At which biaxial strain in the (001) plane does the density of LaAs (rock salt) equal 5.800 g/cm³, within 0.020 g/cm³? The question is answered by vdW-DF-cx calculations in SIESTA. Calculations can be carried out only at the following settings: 0, +1.5, +3 and +4.5 %.

Starting at 0 %, the calculation gives 6.118 g/cm³. At this stage the result was too high. It is known that stretching a crystal usually lowers its density. Accordingly, the search moved to +3 %, where the calculated value was 5.811 g/cm³. This satisfies the tolerance. In total the search comprised two runs.